The task is to find the pressure at which Y (hcp) has a lattice parameter c of 5.6241 Å. A result within 0.0080 Å counts. We use PW91 in SIESTA 5.4.2. We can only run the calculation at a fixed set of settings. These are 0, 1.5, 3 and 4.5 GPa.

First try: 4.5 GPa. This gives 5.5232 Å. We are too low at the moment. Recall that pressure usually shortens the lattice parameters. This points us to 1.5 GPa, which gives 5.6221 Å. That is within the tolerance, so the search ends.